Finding the pressure at which ZnPtO3 (Cmcm) reaches a chosen density

Using SevenNet 0.13.0 with SevenNet-l3i5, several runs were made to find the pressure at which ZnPtO3 (Cmcm) has a density of 9.90 g/cm³, allowing a difference of 0.02 g/cm³. No settings other than 0, 2, 4 and 6 GPa can be used in the calculations.

The value at 2 GPa, the first setting tried, is 9.65 g/cm³.

Because pressure raises the density, and the value at this point is too low, it makes sense to move to 6 GPa. This run gave 9.90 g/cm³. The result is within the tolerance, so the search is complete after two runs.